# Looking among films with (110) faces for one with a given ionisation energy

Out of 11 films with (110) faces, which one has an ionisation energy of 6.3 eV within 0.1 eV? Candidates are calculated one at a time with HSE06@PBE in GPAW 26.7.0 to answer this. Before these calculations, all structures had been relaxed with PBE. The table below lists the band gap for each candidate, taken from earlier calculations.

| candidate | crystal structure | film | band gap (eV) |
|---|---|---|---|
| Cd3TeSe2(110) | – | 13 Å, Te at the surface | 1.537 |
| Na4H3F(110) | P4/mmm | 9.6 Å | 4.303 |
| Cd2TeS(110) | – | 9 Å, S at the surface | 1.561 |
| MgTe(110) | zinc blende | 9.2 Å | 3.302 |
| HfGeTe4(110) | Cmc2_1 | 7.7 Å | 0.983 |
| LiZnN(110) | half-Heusler | 7.0 Å | 1.469 |
| Na2LiGaAs2(110) | Cmce | 13.9 Å | 1.307 |
| Ga2InP3(110) | Cmc2_1 | 7.8 Å | 2.446 |
| CsRbGeF6(110) | F-43m | 12.7 Å | 8.096 |
| CsTlBrCl(110) | P4mm | 6.9 Å | 4.459 |
| Na2S(110) | antifluorite | 9.3 Å | 3.187 |

Among films with (110) faces, earlier results indicate that a larger band gap usually goes with a higher ionisation energy. That trend is used to guide the search.

For the first candidate, Na2LiGaAs2(110), the calculated ionisation energy is 4.5 eV.

As the result lies below the target, the search continues with MgTe(110), where the band gap is larger at 3.302 eV, and obtains 6.3 eV.

This crystal fits the requirement, so no further candidates need to be checked.